Search among crystals of two elements for a target density

Using GPAW 26.7.0 and PBEsol, the density is calculated for candidates from a set of 11 crystals of two elements, one at a time, until a value within 0.30 g/cm³ of 2.65 g/cm³ is found.

For guidance, the previously known mean atomic mass of each candidate is listed.

| candidate | structure | mean atomic mass (u) |
|---|---|---|
| MgCl2 | Pnnm | 32 |
| Al5Co | P2/m | 32 |
| AlGa | C2/m | 48 |
| ZrAl2 | cubic Laves | 48 |
| Bi2O3 | P-42_1c | 93 |
| CuF | I4/mmm | 41 |
| SnO2 | P6_222 | 50 |
| LiS | P-62m | 20 |
| CoIr2 | CdI2 type | 148 |
| InSb | rock salt | 118 |
| AlSi2 | R-3m | 28 |

Earlier results for crystals of two elements show that those with a higher mean atomic mass mostly have a higher density. This guides the choice of candidates.

For Al5Co, the first crystal calculated, the density comes out as 3.73 g/cm³. To lower the result, LiS is chosen, whose mean atomic mass is lower (20 u). Its value is 1.97 g/cm³. A straight line through the last two results puts the target at a mean atomic mass of about 25 u. Of the remaining candidates, AlSi2 (28 u) comes nearest. It gives 2.66 g/cm³. This crystal meets the criterion, which concludes the search.